### Biaxial strain in the (001) plane required for a target strain normal to the plane in TaVP2 (C2)

To find the biaxial strain in the (001) plane giving TaVP2 (C2) a strain normal to the plane of -0.216 % (tolerance 0.040 %), a series of r2SCAN calculations was run in GPAW 26.7.0. Permitted settings for the runs: -1, -0.5, +0.5 and +1 %.

At -1 %, the calculated value is 0.447 %. Given that the present value is too high and that a crystal that is stretched in a plane usually gets thinner across it, the appropriate next setting is +0.5 %. It gives -0.218 %. The result is within the tolerance, so no further runs are needed. Total: two runs. By interpolation between the calculated points, exactly -0.216 % corresponds to roughly +0.495 %.